### Biaxial strain in its plane as a means of setting the film height of AlSe (single layer)

This entry records the search for the biaxial strain in its plane at which the film height of AlSe (single layer) reaches 4.824 Å, within 0.007 Å. Each run is an r2SCAN calculation performed in VASP. Calculations are available only at the following settings: -2, -1, 0, +1 and +2 %.

The first run, at +2 %, gives 4.785 Å.

At the extreme setting used first, the value was too low. This leaves only the settings on one side to be tried. The run at 0 % gives 4.858 Å.

The straight line defined by the last two runs meets the target at approximately +0.9 %. The next run is therefore made at +1 %, the nearest available setting, giving 4.821 Å.

This value meets the target of 4.824 Å within the tolerance, which concludes the search.